Problem: at which share of Al replaced by B does the lattice parameter c of AlN (wurtzite) reach 4.418 Å, within 0.040 Å? We answer this with calculations using MACE-MPA-0+D3(BJ) in MACE. Runs are possible only at the settings 0, 33.3, 66.7, 83.3 and 100 %.

A first calculation at 83.3 % yields 4.287 Å. This is too low. One run alone does not tell us which way to go, so we try 66.7 %. It gives 4.394 Å. We are done. The setting 66.7 % gives 4.394 Å, which meets the target of 4.418 Å. In total we needed two runs.